The target was a density of 8.64 g/cm³, within 0.01 g/cm³, for Mn3Co3Sn2 (P-4m2), to be reached by choosing the biaxial strain in the (001) plane. The calculations were done with MACE-MPA-0 in MACE. Runs were possible only at -2.4, -1.6, -0.8 and 0 %.

The first calculation was done at 0 % and gave 8.57 g/cm³.

The last value was too low. The next setting, -1.6 %, was taken from the side indicated by the fact that stretching a crystal usually lowers its density, and the run gave 8.71 g/cm³.

A straight line through the last two runs reached the target at about -0.80 %. The nearest available setting was -0.8 %, which gave 8.64 g/cm³.

This met the target within the tolerance. In all, three runs were made.